Which of 12 crystals that contain aluminium comes to a band gap of 0.67 eV, within 0.10 eV, was determined through successive PBE+D4 calculations in CP2K, one candidate per run. All calculations start from geometries that had been relaxed with PBEsol. The following table lists the candidates with their previously known mean atomic masses.

```json
[
  {"candidate": "AlInO3 (R32)", "mean atomic mass (u)": 38},
  {"candidate": "Mg2AlTlBr8 (Cmmm)", "mean atomic mass (u)": 77},
  {"candidate": "AlBiO3 (R3c)", "mean atomic mass (u)": 57},
  {"candidate": "Mg2AlTlCl8 (Cmmm)", "mean atomic mass (u)": 47},
  {"candidate": "AlGaCu2O4 (P312)", "mean atomic mass (u)": 36},
  {"candidate": "AlIn5N6 (Cm)", "mean atomic mass (u)": 57},
  {"candidate": "AlCuTe2 (I-42d)", "mean atomic mass (u)": 86},
  {"candidate": "AlGa4As5 (I-4)", "mean atomic mass (u)": 68},
  {"candidate": "Al5Sb4As (R3m)", "mean atomic mass (u)": 70},
  {"candidate": "BaAlBO3F2 (P-62c)", "mean atomic mass (u)": 33},
  {"candidate": "Al3InP4 (Pm)", "mean atomic mass (u)": 40},
  {"candidate": "AlIn2P3 (Cm)", "mean atomic mass (u)": 58}
]
```

Earlier results for crystals that contain aluminium show that those with a higher mean atomic mass mostly have a smaller band gap, and this trend guided the choice.

The search begins with AlGaCu2O4, which gives 1.40 eV. The result lies above the target, and the search moves to a higher mean atomic mass. For Mg2AlTlCl8 (47 u) the calculation yields 3.18 eV. Against the general tendency, Mg2AlTlCl8 lies further from the target, indicating that other factors besides the mean atomic mass play a part. Since the value exceeds the target, the next candidate is Al5Sb4As, whose mean atomic mass is higher at 70 u. Its result is 0.43 eV. A linear estimate from the two latest results places the target near a mean atomic mass of 68 u. The nearest remaining crystal is AlGa4As5 (68 u), which yields 0.68 eV. Its result meets the target of 0.67 eV within the tolerance, which identifies it as the crystal sought.